This page tracks a search for the pressure that brings the minimum direct gap of LiI (rock salt) to 4.370 eV within 0.020 eV, with each run done in GPAW 26.7.0 at the LDA level. Before these calculations, all structures were relaxed with r2SCAN. Only the settings 0, 0.5, 1 and 2 GPa are available for runs, so the search is limited to these.

Starting from 0 GPa, the result is 4.042 eV. Since the extreme setting we began with gave a value that was too low, the search could only proceed in one direction. Running 1 GPa next gave 4.221 eV. The linear estimate from the last two runs is about 1.83 GPa. The closest setting we can use is 2 GPa, which yields 4.379 eV. That is close enough to the target of 4.370 eV, and no further runs are needed.

For reference, all of these runs are collected here in the order in which they were made.

| pressure (GPa) | minimum direct gap (eV) |
|---|---|
| 0 | 4.042 |
| 1 | 4.221 |
| 2 | 4.379 |